# Thickness of a film with (10-10) faces and the minimum direct gap of MgTe (wurtzite)

Target: a minimum direct gap of 2.448 eV for MgTe (wurtzite), within 0.010 eV. Variable: thickness of a film with (10-10) faces. Method: PBEsol in GPAW 26.7.0. The set of possible settings is fixed. It consists of 4, 7.9, 11.9 and 15.8 Å.

A first calculation at 15.8 Å yields 2.417 eV. The first run used a setting at one end of the range. Its result was too low. Only settings on one side remain. The next run uses 11.9 Å and gives 2.453 eV. That meets the tolerance, and the search stops after two runs.